# Determination of the pressure at which Cu3AsP (P-6m2) attains a specified lattice parameter c

The lattice parameter c of Cu3AsP (P-6m2) is to be brought to 6.740 Å, within 0.006 Å, by adjusting the pressure. Each run is a PBEsol calculation in VASP 6.6.1. The available runs are limited to the settings 0, 2, 4 and 8 GPa.

Starting at 2 GPa, one obtains 6.704 Å. The value so far is too low. Since pressure usually shortens the lattice parameters, the next setting is 0 GPa, which gives 6.738 Å. This falls within the tolerance of the target, so the search ends.